Which of the crystals of space group Cm that contain carbon has the wanted density of states near the Fermi level

We search among 13 crystals of space group Cm that contain carbon for one with a density of states near the Fermi level of 0.197 states/eV per atom within 0.020 states/eV per atom, computing one candidate after the other with PBE in CP2K. We start from the known mean atomic mass of all candidates:

```json
[
  {"candidate": "Si5SnC2", "mean atomic mass (u)": 35},
  {"candidate": "HfSi3Ge2C2", "mean atomic mass (u)": 54},
  {"candidate": "Ge3C2", "mean atomic mass (u)": 48},
  {"candidate": "NbSi3Ge2C2", "mean atomic mass (u)": 43},
  {"candidate": "Si3GeC4", "mean atomic mass (u)": 26},
  {"candidate": "TaNbCN", "mean atomic mass (u)": 75},
  {"candidate": "Bi2SeC", "mean atomic mass (u)": 127},
  {"candidate": "TaNbC2", "mean atomic mass (u)": 74},
  {"candidate": "Si3Sn5C2", "mean atomic mass (u)": 70},
  {"candidate": "Hf2TaVC2", "mean atomic mass (u)": 102},
  {"candidate": "Si4GeC3", "mean atomic mass (u)": 28},
  {"candidate": "SiSnC8", "mean atomic mass (u)": 24},
  {"candidate": "Ta3NbCN3", "mean atomic mass (u)": 86}
]
```

To choose candidates, we use a trend from earlier results: among crystals of space group Cm that contain carbon, a higher mean atomic mass mostly comes with a higher density of states near the Fermi level. A first calculation for Ge3C2 yields 0.228 states/eV per atom. We need a lower mean atomic mass and take NbSi3Ge2C2, with 43 u. It returns 0.187 states/eV per atom. With this the target 0.197 states/eV per atom is reached, and this crystal is our answer. The search uses two runs.